**Finding the strain along [111] under uniaxial stress at which InP (zinc blende) reaches a set density**

At which strain along [111] under uniaxial stress does the density of InP (zinc blende) reach 4.745 g/cm³, within 0.005 g/cm³? I answer this with PET-OMat-S+D3(BJ) calculations in UPET. Only the following settings can be used for a run: -2, -1, 0, +1 and +2 %.

At +1 %, the first calculation yields 4.710 g/cm³. So far the result has been too low. Stretching a crystal usually lowers its density, which is why I chose -1 % for the next run. The result was 4.760 g/cm³. The straight line through the last two results crosses the target at about -0.4 %. At the nearest setting, 0 %, I get 4.734 g/cm³. No setting meets the target. Settings -1 % and 0 % are neighbours, and 4.745 g/cm³ falls between their results, yet both miss by more than the tolerance. I report 0 % as the closest, at 4.734 g/cm³, and note that linear interpolation puts the target near -0.4 %.